The question addressed here is which of 11 crystals that contain tin reaches a minimum optical phonon frequency of 107.86 cm⁻¹, with a tolerance of 4.00 cm⁻¹. It is answered by calculating the minimum optical phonon frequency with revPBE+D3(BJ) in CP2K, candidate by candidate. The values of the mean atomic mass, known beforehand for all candidates, are given in the table below.

```
candidate	mean atomic mass (u)
SnPbBiP (R3m)	141.47
SiGeSn2O8 (P2/m)	38.84
SnO (P4/nmm)	67.35
SnPbAsP (R3m)	107.95
CuAuSn2 (P-3m1)	124.48
SrSn2As2 (R-3m)	94.98
SnSe2 (CdI2 type)	92.22
Mg2GeSnO6 (R3)	33.59
Si3Ge2SnC2 (P3m1)	46.53
SnPbSbP (R3m)	119.66
ZnSnN2 (P3m1)	53.03
```

In earlier results for crystals that contain tin, those with a higher mean atomic mass have, for the most part, a lower minimum optical phonon frequency. The selection of candidates takes this into account.

The search begins with Si3Ge2SnC2, for which the calculated minimum optical phonon frequency is 56.31 cm⁻¹. Too low. The search turns to Mg2GeSnO6, whose mean atomic mass of 33.59 u is lower, and finds 170.01 cm⁻¹. A linear estimate from the two most recent results places the target near a mean atomic mass of 40.66 u. The closest remaining candidate is SiGeSn2O8 (38.84 u), which yields 103.91 cm⁻¹. This lies within the tolerance around the target of 107.86 cm⁻¹, so this crystal is the one sought. The search required three runs.